Calculations with PBE, performed in Quantum ESPRESSO 7.5 for one candidate at a time, are used to find which of 10 crystals that contain aluminium has a band gap of 2.6 eV to within 0.1 eV.

Values of the formation energy from earlier calculations are listed below for all candidates.

| candidate | structure | formation energy (eV/atom) |
|---|---|---|
| Al3In2Sb4As | Imm2 | -0.17 |
| MgAl10In | C2/m | 0.04 |
| Al2GaBAs4 | P-42m | -0.21 |
| TaNb2AlCo8 | Cm | -0.24 |
| AlNi6Bi | Pmm2 | -0.10 |
| Al4Sb3P | P-43m | -0.24 |
| ScAl4GaIn2N8 | Cm | -0.84 |
| GaAlN2 | F-43m | -0.90 |
| LaSc2AlO6 | P3m1 | -3.00 |
| Al2InP3 | Imm2 | -0.50 |

In earlier results for crystals that contain aluminium, the crystals with a higher formation energy mostly have a smaller band gap. The search makes use of this.

The first calculation, for Al2InP3, gives 1.6 eV. This is too low, so a crystal with a lower formation energy is taken next. The choice is GaAlN2, with a formation energy of -0.90 eV/atom, and it gives 2.6 eV. Accordingly, this is the crystal sought, and the search is concluded.